### Which shear strain between [110] and [001] yields the wanted minimum direct gap for CdSiAs2 (I-42d)

Runs with r2SCAN in the unnamed code search for the shear strain between [110] and [001] that brings the minimum direct gap of CdSiAs2 (I-42d) to 1.091 eV, within 0.007 eV. The available settings are 0, +1.5, +3 and +4.5 %, and nothing in between can be run.

The first run, at +4.5 %, gives 0.942 eV.

Already at an end of the range, the first run gave a value that is too low. That leaves settings on one side only. Next is +1.5 %, which gives 1.070 eV.

The change helped but did not suffice. At 0 %, further along, the value is 1.089 eV.

Close enough to 1.091 eV. The search stops after three runs.